The aim was to find which of 15 crystals that contain aluminium has a band gap of 5.53 eV to within 0.20 eV. Candidates were calculated one after another with GPAW at the HSE06@PBE level. All calculations were performed on geometries previously relaxed with PBE.

The mean atomic mass of each candidate, which is already known, is listed in the following table.

```
candidate	structure	mean atomic mass (u)
AlInO3	R3m	37.96
Al2GaB3As6	Cm	50.47
AlGa2P3O12	C2	25.07
KAlGeO4	P6_3	28.96
Na2AlGaO4	P-3m1	25.84
YAl3O6	C2/m	26.58
Al3AsP2	Imm2	36.30
Al4GaBAs6	Cm	53.17
Li2AlGaO4	C222_1	21.82
YAlN2	P-4m2	35.98
AlGa3InN5	Cm	42.10
Al6Sb3AsP2	P31m	55.34
Al2GaIn5P8	Amm2	59.10
Al3Ga5N8	P3m1	33.85
Al3GaP4	P6_3mc	34.32
```

Earlier results for crystals that contain aluminium show that those with a higher mean atomic mass mostly have a smaller band gap. This trend was used to guide the choice of candidates.

1. The first candidate was Al3GaP4, for which a band gap of 2.19 eV was obtained.
2. As the value was too low, Li2AlGaO4 was taken next because of its lower mean atomic mass of 21.82 u. A value of 5.52 eV was obtained.

Agreement within the tolerance was thereby obtained, and the search among the crystals was ended after two runs.